## Strain normal to the plane of SiO2 (rutile) as a function of biaxial strain in the (001) plane: locating a target value

Using Quantum ESPRESSO with PBEsol, a series of runs is made to locate the biaxial strain in the (001) plane at which the strain normal to the plane of SiO2 (rutile) matches 1.130 % to within 0.100 %. It should be borne in mind that the workflow permits runs at -2, -1, +1 and +2 % alone.

Starting at -1 % yields 0.541 %. It is known that a crystal that is stretched in a plane usually gets thinner across it. With the present value too low, the search therefore moves to -2 %, which returns 1.121 %. The search therefore stops at -2 %, where the value of 1.121 % meets the target of 1.130 %. In all, two runs were needed.